## Selecting from crystals that contain gallium a crystal with a chosen minimum direct gap

We now seek, among 11 crystals that contain gallium, a crystal with a minimum direct gap of 1.8 eV, allowing 0.1 eV. The minimum direct gap is obtained with mBJ in VASP for one candidate after another. The geometry of each crystal comes from an earlier relaxation with r2SCAN, which is a different method from the one used here. For every candidate the mean atomic mass is already known, and the table below lists it.

| candidate | mean atomic mass (u) |
|---|---|
| AlGa4BN6 (P3m1) | 33.4 |
| GaIn2P3 (Imm2) | 65.4 |
| Sc2GaInN4 (Cmmm) | 41.3 |
| Ga2InAs3 (Imm2) | 79.8 |
| Zn4AlGaO7 (P6_3/mmc) | 36.2 |
| YAlGa2N4 (I-4) | 38.9 |
| GaCuO2 (R-3m) | 41.3 |
| Ga2In3Sb5 (Cm) | 109.3 |
| GaAgSe2 (I-42d) | 83.9 |
| Al2GaB2As5 (Imm2) | 52.0 |
| Y2ScGaO6 (R3) | 38.8 |

In earlier results for crystals that contain gallium, the crystals whose mean atomic mass is higher mostly have a minimum direct gap that is smaller. This trend guides the choice. The search starts with Y2ScGaO6. Its minimum direct gap is 5.8 eV. Since the value is too high, the next candidate is Ga2In3Sb5, with a higher mean atomic mass of 109.3 u. Its result is 0.4 eV. A straight line through the last two results puts the target at a mean atomic mass of about 91.0 u. Of the remaining candidates, GaAgSe2 comes nearest, at 83.9 u, and it gives 1.5 eV. By a linear estimate the target should lie at a mean atomic mass of about 77.0 u. No remaining candidate is closer than Ga2InAs3, at 79.8 u, and its result is 1.0 eV. Against expectation, Ga2InAs3 ends up further from the target. The mean atomic mass is a guide, not a law, and the search continues. To bring the value up, we move to a lower mean atomic mass and take GaIn2P3, at 65.4 u. The calculation gives 1.8 eV. The result meets the target of 1.8 eV within the tolerance, and this crystal is the one sought.